Finding a crystal with a chosen electron affinity among films with (11-20) faces

Calculations with PBEsol in CP2K are used to find, among 9 films with (11-20) faces, one whose electron affinity is 2.55 eV within 0.04 eV. Candidates are taken one at a time.

For each candidate, the band gap is already known from previous calculations and is tabulated below.

| candidate | crystal structure | film | band gap (eV) |
|---|---|---|---|
| SiGe(11-20) | wurtzite | 3.9 Å, H-capped | 3.0 |
| Si2GeC(11-20) | R3m | 3.4 Å | 0.5 |
| MgAlInO4(11-20) | R3m | 4.9 Å | 1.7 |
| MgZnTe2(11-20) | R3m | 8.8 Å | 2.0 |
| AlAgTe2(11-20) | P3m1 | 6.6 Å | 0.4 |
| Pb2TeSe(11-20) | R-3m | 8.9 Å | 0.8 |
| Ge4SnTe2S3(11-20) | R3m | 8.1 Å | 0.8 |
| BaTiSe3(11-20) | P3m1 | 9.0 Å | 0.8 |
| Al2Ga2InAs5(11-20) | R3m | 4.1 Å | 1.6 |

Among films with (11-20) faces, a larger band gap has mostly gone with a smaller electron affinity in earlier results, and the choice of candidates is guided by this. First, BaTiSe3(11-20) is calculated, giving an electron affinity of 3.17 eV. This is too high, so the next candidate has a larger band gap: MgAlInO4(11-20), with 1.7 eV. It gives 3.95 eV. The result for MgAlInO4(11-20) moved away from the target, against the rule of thumb, so band gap is not all that counts. The search continues. Since the result exceeds the target, SiGe(11-20) is chosen next for its larger band gap of 3.0 eV. Its value is 2.54 eV. The search therefore ends here, after three runs, with this crystal as the answer.